At what pressure does the band gap of HfO2 (P2_1/c) come to 7.02 eV, within 0.02 eV? The runs below, done with GLLB-SC in GPAW 26.7.0, answer this. The structures used here come from an earlier relaxation with PBEsol, not with the method used for these values. I should say that runs are possible at 0, 2.5, 5 and 7.5 GPa and at nothing in between.

Starting at 0 GPa, the result was 6.94 eV. The first run was at one end of the available settings, and its result came out too low. That leaves only the settings on one side, so the next run used 2.5 GPa, which gives 7.03 eV.

That meets the target within the tolerance, so there was no need to go further. In all, the search used two runs. Between the runs, an interpolation puts exactly 7.02 eV at about 2.22 GPa.